**Which strain along [001] under uniaxial stress puts the volume per atom of Ni3P (I-4) where we want it**

The question is at which strain along [001] under uniaxial stress the volume per atom of Ni3P (I-4) reaches 10.58 Å³, within 0.01 Å³. I answered it with PBEsol calculations in VASP 6.6.1. The settings available are -2.4, -1.2, 0, +1.2 and +2.4 %. No other values can be run.

At -2.4 % the result is 10.49 Å³. At this point the result is too low. The physics helps here: stretching a crystal usually gives it more volume. So -1.2 % is the sensible next step, and it returns 10.52 Å³. The linear estimate through the last two runs is about +1.2 %. Running the nearest setting, +1.2 %, gives 10.58 Å³. That meets the target within the tolerance, and the search ends here.